**Matching a wanted substitution energy within carbon-doped crystals that contain nitrogen**

There are 11 carbon-doped crystals that contain nitrogen to choose from. We want a substitution energy of 3.34 eV, with a tolerance of 0.08 eV. SevenNet 0.13.0 computes one candidate at a time with SevenNet-0.

The changes in volume per atom below are taken from earlier calculations, one per candidate.

| candidate | crystal structure | defect | change in volume (%) |
|---|---|---|---|
| ZrHfTiN3 | Imm2 | C-doped, cell of 30 atoms | 0.382 |
| Ga3AlN4 | P3m1 | C-doped, cell of 32 atoms | 0.557 |
| Al4PN3 | Pm | C-doped, cell of 32 atoms | 0.462 |
| Li4HN | I4_1/a | C-doped, cell of 24 atoms | 3.775 |
| YSc2InN4 | I4/mmm | C-doped, cell of 32 atoms | 0.480 |
| Sc2InN3 | I4/mmm | C-doped, cell of 30 atoms | 1.082 |
| La2PN | R-3m | C-doped, +1% biaxial strain in the (0001) plane, cell of 28 atoms | 0.503 |
| Sc3AlN4 | Pmmm | C-doped, +0.75% biaxial strain in the (100) plane, cell of 32 atoms | 0.498 |
| AlGa2PN2 | P3m1 | C-doped, cell of 36 atoms | 0.086 |
| Zr3HfN4 | P-6m2 | C-doped, cell of 32 atoms | 0.442 |
| AlGaB2N4 | P3m1 | C-doped, cell of 32 atoms | 0.881 |

Earlier results for carbon-doped crystals that contain nitrogen show a pattern. Those with a larger change in volume per atom mostly have a higher substitution energy. This guides the choice.

1. We start with C-doped ZrHfTiN3. The result is 1.41 eV.
2. The result lies below the target. So we move to a larger change in volume per atom. C-doped Li4HN, with 3.775 %, gives 3.30 eV.

This crystal meets the target of 3.34 eV. The search stops here.